Using VASP 6.6.1 with PBEsol, we search for the biaxial strain in the (001) plane at which the maximum zone-centre phonon frequency without LO shift of HfNiGe (half-Heusler) equals 250 cm⁻¹, allowing 1 cm⁻¹. Runs can be performed at -2, -1, 0, +1 and +2 %, but not at any intermediate setting.

Our first run is at -2 % and gives 262 cm⁻¹. Starting from an extreme setting, the first result came out too high. This leaves the settings on one side only, and the next run, with -1 %, yields 256 cm⁻¹. Drawing a straight line through the latest two points puts the target near 0.0 %. At 0 %, the closest setting, the result is 250 cm⁻¹. This matches the target of 250 cm⁻¹ within the tolerance, so the search ends.